## Crystals that contain arsenic: selection of a candidate by minimum optical phonon frequency

The question addressed is which of 10 crystals that contain arsenic reaches a minimum optical phonon frequency of 70 cm⁻¹, within 2 cm⁻¹. The minimum optical phonon frequency is obtained candidate by candidate from PBEsol calculations in VASP 6.6.1. The mean atomic mass of each candidate is already known and is listed below.

| candidate | mean atomic mass (u) |
|---|---|
| In2AgAsSe2 (I-4m2) | 95 |
| Al3CuAs2Te2 (P-4m2) | 69 |
| InAsS4 (I-4) | 53 |
| Ga4SbAs3 (I-42m) | 78 |
| Al2Ga4Sb3As3 (P3m1) | 77 |
| Al5Sb3As2 (Imm2) | 65 |
| Al2In4As3P3 (Pmm2) | 69 |
| Ga5AsP4 (I-4) | 55 |
| GaIn3SbAs3 (Pmm2) | 95 |
| In3As2N (I-4m2) | 85 |

In earlier results for crystals that contain arsenic, the crystals with a higher mean atomic mass mostly have a lower minimum optical phonon frequency. The search makes use of this.

Starting with Al2Ga4Sb3As3, one obtains a minimum optical phonon frequency of 28 cm⁻¹. This is too low, so a crystal with a lower mean atomic mass is taken next. The choice is InAsS4, with a mean atomic mass of 53 u, and it gives 70 cm⁻¹. The target is met by InAsS4, whose calculated value is 70 cm⁻¹.